### Setting biaxial strain in the (10-10) plane to reach a given density in GaInSb2 (P3m1)

Task: find the biaxial strain in the (10-10) plane at which the density of GaInSb2 (P3m1) reaches 5.781 g/cm³, within 0.010 g/cm³. Calculations with LDA in CP2K 2026.2. Runs are available only at -3, -2, -1 and 0 %.

Start at −3 %. Result: 5.998 g/cm³.

−2 % was chosen next because stretching a crystal usually lowers its density and the value so far is too high. It gives 5.931 g/cm³.

Estimate by straight line: +0.2 %. Next run at 0 %: 5.779 g/cm³.

This is within the tolerance around the target of 5.781 g/cm³, so the search ends here after three runs.